## Biaxial strain in its plane as a means to set the mean nearest-neighbour distance of AlN (single layer)

At which biaxial strain in its plane does the mean nearest-neighbour distance of AlN (single layer) come to 1.7873 Å, within 0.0030 Å? This is answered with PET-OMat-S in UPET. Runs are available only at -1.6, -0.8, 0, +0.8 and +1.6 %.

The first run, at 0 %, gives 1.8039 Å. So far the value is too high. It is known that stretching a crystal usually moves its atoms apart. The search therefore moves to -0.8 %, which gives 1.7894 Å. With this, the target is reached. Two runs were needed in total.